Which pressure gives TiAl (P4/mmm) a shear modulus of 69.2 GPa? We accept results within 0.5 GPa. The calculations use UPET 0.3.1 with PET-OMAD-S. Only a fixed set of settings can be used. These are 0, 2, 4, 6 and 8 GPa.

Our first calculation is at 0 GPa. It yields 62.6 GPa. We started at an extreme setting. The value there is too low. This leaves settings on one side only. Next comes 4 GPa, with a result of 67.4 GPa.

By a straight line through the last two runs, the target lies near 5.5 GPa. The nearest setting is 6 GPa. It yields 69.4 GPa. This meets the target. The search is over after three runs.